Which share of Ca replaced by Cd gives CaCO3 (Pnma) a formation energy of −1.995 eV/atom, within 0.050 eV/atom? This is found by calculation, with MACE-MPA-0 in MACE. Calculations are limited to 0, 25, 50, 75 and 100 %.

Starting at 75 %, the value comes out at −1.733 eV/atom.

The value is above the target. With only one run the direction is unclear, so 50 % is tried next, giving −1.970 eV/atom.

That is within the tolerance, so the search ends here.